At which pressure does the volume per atom of GaBPN (P3m1) reach 11.17 Å³, within 0.07 Å³? This is answered here by calculations with MACE-MPA-0 in MACE. For reference, the available settings are 0, 5, 10 and 15 GPa, and no others.

The first run, at 0 GPa, gives 12.17 Å³. It is known that pressure lowers the volume per atom. With the current value too high, the next setting to try is 10 GPa, which yields 11.18 Å³. The result meets the target within the tolerance, which ends the search after two runs.